## The effective hole mass of crystals that contain aluminium and a search for a target value

The task is to find, among 10 crystals that contain aluminium, a crystal with an effective hole mass of 0.21 mₑ. The tolerance is 0.04 mₑ. The calculations use PBE in the unnamed code, one candidate at a time.

We already have the band gap of each candidate from earlier calculations. The values are as follows.

| candidate | band gap (eV) |
|---|---|
| MgHfAl2O6 (P4/mmm) | 2.1 |
| Al2GaB3P6 (Cm) | 0.6 |
| LaLuAl2O6 (I-42m) | 3.9 |
| YScAl2In4N8 (Fmm2) | 0.5 |
| Al3SbAs2 (Pm) | 0.9 |
| Al5GaN6 (Cm) | 3.6 |
| YAlGa2N4 (Pm) | 1.6 |
| YScAlN3 (C2/c) | 0.6 |
| AlGa2In3P6 (Cm) | 0.8 |
| Al3In2As5 (C2) | 0.8 |

Among crystals that contain aluminium, a larger band gap mostly goes with a larger effective hole mass. Earlier results show this. We use it to choose the next candidate.

The first candidate is Al3In2As5. Its effective hole mass comes out at 0.16 mₑ. Since the result is too low, the next candidate has a larger band gap. It is Al3SbAs2, whose band gap is 0.9 eV. The calculation gives 0.22 mₑ. The value meets the target of 0.21 mₑ. The search ends with this crystal.